This part of the report searches 10 crystals of space group C222 for one with a band gap of 1.4 eV, within 0.2 eV, and the band gap of each candidate is calculated in turn with LDA in CP2K 2026.2. For each of the candidates, the formation energy had already been calculated previously, and the values are listed below.

```
candidate	formation energy (eV/atom)
Al5InSb6	-0.18
Al5InP6	-0.56
In6SbAsP4	-0.18
SiSn	0.31
TiSi2O6	-3.05
AlGaIn4As2P4	-0.29
GaInSb2	0.01
Al5InAs6	-0.45
GeC2O6	-1.19
Si2CO6	-2.31
```

The choice of candidates was guided by earlier results for crystals of space group C222, which show that those with a higher formation energy mostly have a smaller band gap. I started with TiSi2O6, and its band gap comes out as 4.3 eV. The result is too high, which points to a higher formation energy. The next candidate is therefore GeC2O6, with a formation energy of -1.19 eV/atom, and it gives 4.9 eV. This does not fit the rule of thumb, since the result for GeC2O6 is further from the target, which means that more than the formation energy is involved, and the search continues. Because the last result is too high, GaInSb2 was taken next, as its formation energy of 0.01 eV/atom is higher, and the calculation gives 0.0 eV. From a linear estimate based on the last two results, the target lies at a formation energy of about -0.33 eV/atom. I therefore chose AlGaIn4As2P4, the nearest remaining candidate with -0.29 eV/atom, which gives 0.6 eV. According to a straight line through the last two results, a formation energy of about -0.69 eV/atom should meet the target. The closest of the remaining crystals is Al5InP6, with -0.56 eV/atom, which gives 1.5 eV. This meets the target of 1.4 eV within the tolerance, so the search ends with this crystal after five runs.